### Which of the crystals that contain calcium has the wanted refractive index

Here are 11 crystals that contain calcium. We want one whose refractive index comes to 1.684, within 0.030. Candidates are calculated one after another with PBE in VASP 6.6.1.

The following table shows the minimum direct gap of each candidate. These values come from earlier calculations.

\begin{tabular}{lrr}
\hline
candidate & structure & minimum direct gap (eV) \\
\hline
Ca2ZrHfO6 & P4mm & 3.9 \\
CaZn6CdS8 & P-42m & 1.9 \\
CaClF & P4/nmm & 5.7 \\
CaSe & rock salt & 3.0 \\
Ca3ZnO4 & R-3m & 3.1 \\
Ca2ZrTiO6 & Pmm2 & 3.2 \\
CaTiO3 & cubic perovskite & 2.3 \\
CaV2O6 & C2/m & 2.8 \\
Ca2SiCO6 & R32 & 4.0 \\
CaTiO3 & R3m & 3.1 \\
CaSnO3 & cubic perovskite & 2.3 \\
\hline
\end{tabular}

Earlier results for crystals that contain calcium show a pattern. Those with a larger minimum direct gap mostly have a lower refractive index. That helps steer the search. Starting with Ca3ZnO4, we get 2.040. That is too high, so the next candidate should have a larger minimum direct gap. The choice is Ca2SiCO6, whose minimum direct gap is 4.0 eV. It gives 1.689. That result is close enough to the target of 1.684. The search ends with this crystal.